**Adjusting biaxial strain in the (0001) plane to reach a set strain normal to the plane for Li3N (P6/mmm)**

Runs with SevenNet-l3i5+D3(BJ) in SevenNet 0.13.0 are used to locate the biaxial strain in the (0001) plane at which the strain normal to the plane of Li3N (P6/mmm) equals −0.10 %, within 0.02 %. The calculations can be done at -1, -0.5, +0.5 and +1 % and at no other settings.

At −1 % the first run gives 0.15 %.

Value too high at this point. Because a crystal that is stretched in a plane usually gets thinner across it, the correction points toward +0.5 %. Run at +0.5 %: −0.09 %. The target was −0.10 %, and this result is within tolerance. Done.